We look for the thickness of a film with (110) faces at which the minimum direct gap of CdS (zinc blende) reaches 1.762 eV within 0.020 eV, and answer this with PBE calculations in VASP. Only the settings 6.3, 10.5, 14.6 and 18.8 Å are open to calculation.

The first run, at 14.6 Å, gives 1.435 eV.

This lies below the target, and a single run does not show which way to go, so we make a second run at 6.3 Å, which gives 1.762 eV. The value falls within the tolerance, and the search concludes here.